This memo tracks a search on NaLiH2 (P4/mmm). The biaxial strain in the (001) plane is varied until the minimum direct gap is 3.786 eV within 0.006 eV. All runs use PBEsol in VASP. The calculations cover -2, -1, 0, +1 and +2 %. No other settings are available.

Run 1 at 0 % gives 3.757 eV. The value is below target. To find the direction, we run at -1 %. Result: 3.787 eV. Result accepted: -1 %, with 3.787 eV. Total: two runs.